For TiMo (R-3m), we search for the pressure that yields a density of 7.845 g/cm³ within 0.010 g/cm³, running PBEsol calculations in GPAW 26.7.0. We restrict the runs to 0, 1.5, 3 and 6 GPa, and no intermediate settings are computed.

The search starts at 0 GPa, where the result is 7.601 g/cm³. The current result is too low, and pressure raises the density. The next run therefore uses 1.5 GPa and yields 7.665 g/cm³.

A linear estimate places the target at about 5.7 GPa. Taking the nearest available setting, 6 GPa, we obtain 7.850 g/cm³. This is within the tolerance of the target value, so the search ends.